At which strain along [0001] under uniaxial stress does the density of Ge3Sn (R3m) come to 5.102 g/cm³, within 0.007 g/cm³? PBE calculations in VASP were used to find out. The available runs covered -2, -1, 0, +1 and +2 %, and nothing in between or beyond.

A first calculation at 0 % returned 5.138 g/cm³.
Because stretching a crystal usually lowers its density, and because the value so far was too high, the search continued with +1 %. This run gave 5.105 g/cm³.
That value lay within the tolerance, and the search was closed.